Which of 15 films with (001) faces has an ionisation energy of 8.8 eV, within 0.2 eV? The ionisation energy was calculated for one candidate at a time with HSE06 in the unnamed code. Values of the band gap from earlier calculations are available for all candidates and are shown in the table.

```
candidate       crystal structure    film  band gap (eV)
Ba2SrS3(001)                 Immm  13.2 Å          3.008
TaGaO4(001)                  P2/c   7.4 Å          4.608
Mg4VO5(001)                  I4/m   8.5 Å          1.581
Ca2PN3(001)                  Cmce   5.6 Å          3.142
LaBiO4(001)                  C2/c   4.1 Å          2.575
Li2O(001)                    Pnma   8.7 Å          3.828
ZnGeO3(001)                  Pnma  10.0 Å          3.149
NbGaO4(001)                  P2/c  12.4 Å          4.291
Bi2SO2(001)                  Pnnm   9.5 Å          1.284
ZnMoO4(001)                  P2/c   4.9 Å          4.938
Ba2CuP2O8(001)               C2/m  19.8 Å          3.593
SiO2(001)                  rutile   9.4 Å          4.516
AlSiP3(001)                  Pnma  12.1 Å          1.050
LaAs2(001)                 P2_1/c  10.2 Å          0.726
SrCoGe2O6(001)               C2/c  10.5 Å          3.722
```

Among films with (001) faces, a larger band gap has in earlier results mostly gone together with a higher ionisation energy, and the search makes use of this.

Starting with LaAs2(001), the result is 3.8 eV.

To raise the result, a candidate with a larger band gap is needed. SiO2(001), at 4.516 eV, gives 7.9 eV.

The next candidate is ZnMoO4(001), selected for its larger band gap of 4.938 eV, since the previous value was too low. Its result is 8.9 eV.

This crystal meets the target within the tolerance and is the one sought.